**Which biaxial strain in the (001) plane gives AlCl3 (C2/m) the volume per atom we want**

Goal: find the biaxial strain in the (001) plane at which the volume per atom of AlCl3 (C2/m) is 23.0 Å³, give or take 0.1 Å³. The calculations are done with PBE+D3(BJ) in VASP 6.6.1. Runs can only be done at the following settings: -0.75, 0, +0.75 and +1.5 %.

At -0.75 %, the first calculation gives 22.1 Å³. The value so far is too low. Since stretching a crystal usually gives it more volume, the next setting to try is 0 %, and it gives 22.4 Å³. A linear estimate based on the last two runs lands at about +1.50 %. The run at the nearest setting, +1.5 %, gives 23.0 Å³. This falls inside the tolerance, so the search is finished.